### Which of the sheets that contain tellurium has the interlayer binding energy we want?

We search 13 sheets that contain tellurium for one with an interlayer binding energy of 0.293 J/m², allowing 0.006 J/m² either way. Each candidate is calculated on its own, with PBE+D3(BJ) in GPAW. The table below lists the layer spacing for each candidate, taken from earlier calculations.

<table>
<tr><th>candidate</th><th>form</th><th>layer spacing (Å)</th></tr>
<tr><td>HfTe2</td><td>parallel, Te over Te</td><td>7.367</td></tr>
<tr><td>In2Te3</td><td>parallel, Te over Te</td><td>10.800</td></tr>
<tr><td>ScSbTe2Se</td><td>parallel, Te over Te</td><td>10.628</td></tr>
<tr><td>Bi2Te3</td><td>turned 180°, Te over Te</td><td>11.325</td></tr>
<tr><td>WTeSe</td><td>turned 180°, Se over Te</td><td>7.266</td></tr>
<tr><td>InTe</td><td>turned 180°, Te over a hollow</td><td>8.594</td></tr>
<tr><td>B2TeS2</td><td>parallel, S over S</td><td>10.007</td></tr>
<tr><td>Y2Te2Se</td><td>parallel, Te over Te</td><td>10.655</td></tr>
<tr><td>HfTeSe</td><td>turned 180°, Te over Se</td><td>7.028</td></tr>
<tr><td>Al2TeSe</td><td>parallel, Se over Te</td><td>9.000</td></tr>
<tr><td>Ga2TeSe</td><td>turned 180°, Te over Ga</td><td>8.162</td></tr>
<tr><td>MoTe2</td><td>parallel, Te over Te</td><td>7.631</td></tr>
<tr><td>Bi2TeSe2</td><td>turned 180°, Se over Bi</td><td>9.870</td></tr>
</table>

We can use a trend seen in earlier results for sheets that contain tellurium. Those with a larger layer spacing mostly have a lower interlayer binding energy, which tells us where to look.

First we calculate Al2TeSe and get an interlayer binding energy of 0.184 J/m². The value is below the target. We move to a smaller layer spacing and pick HfTeSe, with 7.028 Å, which gives 0.291 J/m². That is the crystal we wanted. The search ends here.